## Adjusting pressure to reach a set change in volume per atom for Ge5Te3Se2 (R-3m)

For Ge5Te3Se2 (R-3m), the pressure that gives a change in volume per atom of -2.5 %, within 0.1 %, is sought here with r2SCAN in VASP 6.6.1. The accessible settings are limited to 0.5, 1, 1.5 and 2 GPa, and no intermediate values can be run.

Starting at 2 GPa, the result is -3.2 %.

Because the opening run used the extreme setting and fell short of the target, the remaining options all lie on one side of it. Next in line is 1.5 GPa, with a result of -2.5 %. Here the result falls within the tolerance, which concludes the search.